This study searches among 13 crystals that contain iron for one with a minimum direct gap of 2.35 eV, to within 0.07 eV, calculating candidates one by one with HSE06 in VASP 6.6.1. All crystals were first relaxed with r2SCAN, and the calculations were then performed on the relaxed structures. The following table lists the candidates together with their known mean atomic mass.

| candidate | mean atomic mass (u) |
|---|---|
| KFeSe2 (C2/c) | 63.2 |
| In3Fe (P4_2/mnm) | 100.1 |
| Mg2FeH6 (Fm-3m) | 12.3 |
| FeSi (P2_13) | 42.0 |
| FeS2 (Pa-3) | 40.0 |
| CdFe2O4 (I4_1/amd) | 41.2 |
| FeSbO2F2 (C2/c) | 41.3 |
| Al3GaFe2 (C2) | 43.7 |
| TiFe2Si (Heusler) | 46.9 |
| NbFeP (half-Heusler) | 59.9 |
| FeSe2 (Pnnm) | 71.3 |
| FeB2 (Pnma) | 25.8 |
| FeTe2 (Pnnm) | 103.7 |

In earlier results for crystals that contain iron, candidates with a higher mean atomic mass have mostly had a smaller minimum direct gap. This is used here to narrow the choice.

1. The search starts with KFeSe2. Its calculated minimum direct gap is 2.22 eV.
2. As the result falls short of the target, we turn to a crystal with a lower mean atomic mass, namely TiFe2Si (46.9 u), which yields 2.10 eV.
3. The calculation for TiFe2Si did not follow the rule of thumb, as its result lies further from the target. The mean atomic mass is thus only a rough guide, and the search proceeds. To raise the value toward the target, we move to a lower mean atomic mass with CdFe2O4, whose mean atomic mass is 41.2 u. Its result is 2.99 eV.
4. Joining the last two results with a straight line points to a mean atomic mass of about 45.3 u. Among those still untried, Al3GaFe2 (43.7 u) is nearest, and its result is 1.12 eV.
5. The value is below the target. The next candidate therefore has a lower mean atomic mass: FeSbO2F2, at 41.3 u, gives 2.32 eV.

Its result matches the target of 2.35 eV within the tolerance, so the search stops after five runs with this crystal.